**Mean nearest-neighbour distance of Cu2HgGeS4 (I-42m) as a function of biaxial strain in the (110) plane**

For Cu2HgGeS4 (I-42m), the biaxial strain in the (110) plane is varied until the mean nearest-neighbour distance is within 0.0008 Å of 2.3043 Å. The runs use r2SCAN in the unnamed plane-wave code. The available settings are limited to -1, -0.5, 0, +0.5 and +1 %.

At -0.5 %, the first calculation gives 2.2999 Å.
The last result is too low. Given that stretching a crystal usually moves its atoms apart, the search moves to +0.5 %. This setting yields 2.3080 Å.
The linear estimate from the last two runs is about +0.04 %. The closest setting that can be run is 0 %, and it gives 2.3045 Å.
With this result the target of 2.3043 Å is met within the tolerance, after three runs in total.